### Search among oxygen vacancies in crystals that contain oxygen for a target defect formation energy

This search looked among 12 oxygen vacancies in crystals that contain oxygen for one with a defect formation energy of 3.63 eV, within 0.20 eV, calculating one candidate after another with MACE-MPA-0+D3(BJ) in MACE.

Values of the maximum shift of a host atom from earlier calculations are given below for all candidates.

| candidate | crystal structure | defect | max. shift of a host atom (Å) |
|---|---|---|---|
| NbI2O | C2 | O vacancy, cell of 31 atoms | 0.22 |
| NaBH8O7 | P-1 | O vacancy (site 5 of 7), cell of 33 atoms | 1.18 |
| MgO | rock salt | O vacancy, cell of 31 atoms | 0.01 |
| Sr3Ti2O7 | I4/mmm | O vacancy (site 3 of 3), cell of 23 atoms | 0.14 |
| Cs2PbO3 | Cmcm | O vacancy (3-fold site), cell of 35 atoms | 0.34 |
| MgZn4O5 | R3m | O vacancy (site 1 of 5), cell of 29 atoms | 0.35 |
| Ba2NbGaO6 | P4/mmm | O vacancy (next to 2 Ga), cell of 29 atoms | 0.25 |
| K2CaC2O6 | R-3m | O vacancy, cell of 32 atoms | 0.36 |
| Li3AsO4 | Pmn2_1 | O vacancy (site 1 of 3), cell of 31 atoms | 0.38 |
| Rb2KTaO8 | I-42m | O vacancy (site 2 of 2), cell of 23 atoms | 0.99 |
| La3NbO7 | Cmcm | O vacancy (next to 2 Nb), cell of 43 atoms | 0.13 |
| GeSnO4 | Pmn2_1 | O vacancy (next to 3 Ge), cell of 23 atoms | 0.14 |

Previous results for oxygen vacancies in crystals that contain oxygen indicated that the defect formation energy mostly fell as the maximum shift of a host atom rose, those with a larger maximum shift of a host atom having a lower defect formation energy. The search followed this. For the O vacancy in MgO, the first candidate, the defect formation energy came out as 7.90 eV. The value was above the target. A larger maximum shift of a host atom was needed, and the O vacancy in Rb2KTaO8, at 0.99 Å, gave 0.22 eV. This was too low, so a crystal with a smaller maximum shift of a host atom came next: the O vacancy in Li3AsO4, whose maximum shift of a host atom was 0.38 Å. It gave 3.62 eV. This one fell within the tolerance and was taken as the result of the search for 3.63 eV.